### Finding the strain along [0001] under uniaxial stress that gives SiGe7 (P3m1) a target maximum zone-centre phonon frequency without LO shift

Using PET-OMAD-S in UPET 0.3.1, we looked for the strain along [0001] under uniaxial stress at which the maximum zone-centre phonon frequency without LO shift of SiGe7 (P3m1) equals 379.11 cm⁻¹ to within 1.00 cm⁻¹. Only the settings -4.5, -3, -1.5 and 0 % are available for runs, so the search is limited to these.

A first run at -3 % comes out at 394.73 cm⁻¹.

This is too high, and a single run does not tell us which way to go, so a second run is made at 0 %. It gives 379.27 cm⁻¹. With that, the result sits within the tolerance of the target, and the search closes after two runs.